This entry documents a search for the biaxial strain in the (001) plane at which LaYAl2O6 (I-42m) attains a band gap of 3.79 eV (tolerance 0.01 eV), using PBE in CP2K 2026.2. Prior to these calculations, all structures had been relaxed using PBEsol. The search is restricted to the computed settings, namely 0, +0.8, +1.6 and +2.4 %.

The first run, at 0 %, gives 3.63 eV. A value that is too low at the outermost setting leaves only one direction open. This was the outcome of the first run, and the search continued with +1.6 %, which gave 3.75 eV. A straight line through the last two runs reaches the target at about +2.13 %. The nearest available setting is +2.4 %, which gives 3.79 eV. As the result falls within the tolerance, the search is complete.